The task is to find, among 11 crystals of space group R3, a crystal whose elastic constant C12 is 39.2 GPa, with a tolerance of 3.0 GPa. Each candidate is calculated in turn using CHGNet 0.3.0 in the chgnet package. The following table shows the volume per atom of the candidates, as found in earlier calculations.

| candidate | volume per atom (Å³) |
|---|---|
| Mn2InBiO6 | 12.60 |
| LaScAlBiO6 | 12.40 |
| Ti2CdNiO6 | 11.23 |
| Mg2TaMoO6 | 11.58 |
| Sc2FeRuO6 | 11.39 |
| ScMn2BiO6 | 12.29 |
| Ti2MnSnO6 | 11.87 |
| WSi3Pb3O12 | 17.15 |
| ScFeBi2O6 | 13.44 |
| FeRuBi2O6 | 13.07 |
| Ti3WPb3O12 | 18.38 |

Earlier results for crystals of space group R3 show that those with a larger volume per atom mostly have a lower elastic constant C12. This guides the choice of the next candidate.

We start with Mg2TaMoO6. Its elastic constant C12 is 91.6 GPa.

Since the value exceeds the target, the next candidate should have a larger volume per atom. This is WSi3Pb3O12, at 17.15 Å³, which yields 40.5 GPa.

That matches the target, 39.2 GPa, and the search ends here.